This section determines the volume per atom at which ScAl (CsCl type) attains a pressure of -6.9 GPa, within 0.9 GPa, using r2SCAN calculations carried out in the unnamed plane-wave code. Calculations are available at 16.826, 17.4, 17.974, 18.548, 19.292, 20.268 and 21.033 Å³ and at no other settings.

We begin at 19.292 Å³, where the calculation yields -0.7 GPa.

It is known that a smaller volume means a higher pressure. Given a value that is too high, the search turns to 21.033 Å³, where the result is -6.4 GPa. That is close enough to the target of -6.9 GPa, so no further run is needed.